# Which value of the pressure gives NiCu (R-3m) the required lattice parameter a

We want the pressure that brings the lattice parameter a of NiCu (R-3m) to 2.512 Å, with a tolerance of 0.001 Å. To find it, we run calculations with MEAM in LAMMPS at several settings. Keep in mind that results can be obtained for 0, 2, 4 and 6 GPa only, so those are the settings we can check.

At 0 GPa, the first calculation gives 2.523 Å. The current value is too high, and pressure usually shortens the lattice parameters. Both together point to 2 GPa as the next setting. Running it gives 2.513 Å. The result falls within the tolerance, so the search is finished after two runs.